**Tuning the elastic constant C11 of ZrInCu2 (Heusler) through the pressure**

The question was at which pressure the elastic constant C11 of ZrInCu2 (Heusler) reached 200 GPa, within 2 GPa. We answered it with PBEsol calculations in VASP. The available settings were 0, 2, 4, 6 and 8 GPa. No others could be used.

We started at 8 GPa. The result was 221 GPa. The first run had used the setting at one end of the range. Its result was too high. Only settings on one side were left. The next was 4 GPa. It gave 200 GPa. That fell within the tolerance. No further run was needed.